Which of 12 crystals of four elements has an elastic constant C33 of 270 GPa, within 8 GPa? To find out, the elastic constant C33 is calculated with PET-MAD-S 1.6 in UPET 0.3.1 for one candidate at a time. We begin from the volume per atom of the candidates, taken from earlier calculations and given in the table that follows.

```
candidate,structure,volume per atom (Å³)
ScZn2Te3H,P-6m2,20.8
Cd6TeSeS4,P3m1,27.4
MgCdHgTe3,P3m1,34.8
Sr2Ag2PbAs,P-6m2,27.6
TiTa2W2C5,I4/mmm,10.6
MgCu3Se2S2,P3m1,19.9
Ga2CuGeN4,P-6m2,10.9
Zn5TeSe2S2,I-4m2,22.5
In7Sb2As4P,R3m,29.8
Al3GaSb2As2,P3m1,26.1
Mg5HgTe3S3,P3m1,28.4
SrHfBiSb,R3m,31.0
```

We know from earlier results that, within crystals of four elements, a larger volume per atom usually comes with a lower elastic constant C33, and we let this guide the choice.

For TiTa2W2C5, the first candidate, the calculation yields 617 GPa. This is too high, so the next candidate should have a larger volume per atom. We take Cd6TeSeS4, with a volume per atom of 27.4 Å³, and obtain 85 GPa. The linear estimate from the last two results is a volume per atom of about 21.6 Å³. Among the remaining crystals, ScZn2Te3H, with 20.8 Å³, is nearest, and its value is 125 GPa. Too low. Following the rule of thumb, we move to a smaller volume per atom and calculate Ga2CuGeN4 (10.9 Å³), which gives 266 GPa. This is close enough to the target of 270 GPa, so this is the crystal we set out to find.